This section determines, by calculation with SCAN in GPAW 26.7.0, the shear strain between [0001] and [1-100] that gives GaN (wurtzite) a band gap of 2.26 eV to within 0.01 eV. Before these calculations, the structures were relaxed with r2SCAN. At settings other than 0, +1.5, +3 and +4.5 %, no runs could be done.

The first run, at 0 %, gives 2.39 eV. The first run was made at one end of the available range of settings, and its value was too high. Only settings on one side therefore remain, and the next run, at +1.5 %, gives 2.36 eV. The change was in the right direction but insufficient, so the setting is moved further to +3 %. This gives 2.31 eV. By a linear estimate based on the last two runs, the target lies at about +4.5 %. The next run is therefore at +4.5 %, with the result 2.26 eV. This lies within the tolerance, and the search ends after four runs.